Which of the point defects in crystals that contain cadmium has the change in volume per atom we are after?

Here the goal is a change in volume per atom of 0.9 %, to within 0.1 %, and the candidates are 11 point defects in crystals that contain cadmium. Using PBE in VASP 6.6.1, we calculate them one at a time.

Earlier calculations already give the distance to the site's neighbours of each candidate, as listed below.

```
candidate    crystal structure                      defect  mean distance to neighbours (Å)
Cd3SeS2                     C2  Bi-doped, cell of 24 atoms                             3.23
AlInCdO4                  Imma  Cu-doped, cell of 28 atoms                             2.16
Mg2ZnCd3Te6               C222  Bi-doped, cell of 24 atoms                             3.11
Zn2CdS3                   P3m1                    16.7% As                             2.56
Zn2Cd2SeS3                  Pm                    12.5% In                             2.57
Cd2TeSe                     Cm                    11.1% Sb                             2.79
Li2CdPd                Heusler                      25% In                             2.75
Zn5CdS6                   P3m1  Cu-doped, cell of 36 atoms                             2.33
CaCd5O6                   C2/m   N-doped, cell of 24 atoms                             2.39
CdHgTeSe                   R3m  In-doped, cell of 28 atoms                             2.79
ZnCdTe2                   P3m1  Li-doped, cell of 36 atoms                             2.77
```

Past results for point defects in crystals that contain cadmium point the way, since a larger distance to the site's neighbours in these crystals has mostly come with a larger change in volume per atom. The search begins with Li2CdPd with 25% In, giving -0.2 %. That falls short of the target, which points to a larger distance to the site's neighbours. The choice is Bi-doped Mg2ZnCd3Te6, with a distance to the site's neighbours of 3.11 Å, and it comes out at 2.5 %. That is too high, so the next pick has a smaller distance to the site's neighbours: Cd2TeSe with 11.1% Sb, at 2.79 Å. It gives 0.9 %. That settles it: this crystal is the one we were after.